Which of 12 crystals of space group P3m1 that contain sulfur has a maximum zone-centre phonon frequency without LO shift of 325.1 cm⁻¹, within 3.0 cm⁻¹? Maximum zone-centre phonon frequency without LO shift is calculated one candidate at a time with PBE in the unnamed plane-wave code. The mean nearest-neighbour distance of each candidate is known from earlier calculations.

| candidate | mean nearest-neighbour distance (Å) |
|---|---|
| CdHgS2 | 2.576 |
| CdPbS2 | 2.640 |
| Zn2Cd2SeS3 | 2.446 |
| Cd3TeS2 | 2.609 |
| Zn3CdS4 | 2.376 |
| CdHgTeS | 2.663 |
| Hg3TeS2 | 2.630 |
| Zn3TeS2 | 2.401 |
| Cd2Hg2SeS3 | 2.593 |
| Zn3Cd3Se5S | 2.515 |
| Zn3CdSe2S2 | 2.441 |
| Zn3HgSe2S2 | 2.442 |

Earlier results for crystals of space group P3m1 that contain sulfur show that those with a larger mean nearest-neighbour distance mostly have a lower maximum zone-centre phonon frequency without LO shift. This guides the choice.

Start with CdHgS2. Its maximum zone-centre phonon frequency without LO shift is 273.1 cm⁻¹. The result is too low, so Zn3CdS4 follows, its mean nearest-neighbour distance smaller at 2.376 Å. Result 325.5 cm⁻¹. This crystal lies within tolerance of the target, and the search is complete.